For SiGe2 (C2/m) we ask which pressure gives a lattice parameter c of 5.6624 Å within 0.0080 Å. The answer comes from a series of GFN1-xTB calculations carried out in tblite 0.8.0. Only 0, 2, 4 and 8 GPa can be chosen as settings for a run.

Our first calculation is at 0 GPa. It gives 5.7140 Å.

The current value is too high, and since pressure usually shortens the lattice parameters, we choose 2 GPa for the next run. It yields 5.6644 Å.

This matches the target of 5.6624 Å within the tolerance, so the search stops after two runs.